We want to find the pressure that brings the band gap of MgSiO3 (Cmcm) to 7.278 eV, within 0.010 eV. The band gap is calculated with HSE06, using VASP. The available settings are limited to 0, 1.5, 3 and 4.5 GPa, and no runs are possible between or beyond them.

We start at 0 GPa, which gives 7.100 eV. The starting setting sat at the edge of what is available, and the value it produced is too low. That leaves only settings on one side. Running 1.5 GPa next gives 7.190 eV. A straight line through the last two runs reaches the target at about 3.0 GPa. The nearest available setting is 3 GPa, which gives 7.277 eV. That result is close enough to 7.278 eV, and the search stops.